# Setting the strain along [010] under uniaxial stress to obtain a target volume per atom for Ba3HfTi2O9 (Pmm2)

In this exercise we ask at which strain along [010] under uniaxial stress the volume per atom of Ba3HfTi2O9 (Pmm2) reaches 13.597 Å³, within 0.009 Å³. We answer the question with r2SCAN calculations in VASP 6.6.1. Keep in mind that runs are available only at -1.6, -0.8, 0, +0.8 and +1.6 %, so the answer has to be one of these values.

We begin with a run at 0 %, which gives 13.504 Å³. Our current result is too low, and we know that stretching a crystal usually gives it more volume. This tells us which side of the range to search, and the next run, with +1.6 %, gives 13.598 Å³.

At +1.6 % the result of 13.598 Å³ lies within the tolerance, and after two runs the search is complete. For an exact value of 13.597 Å³, interpolation between the runs gives a setting of about +1.583 %.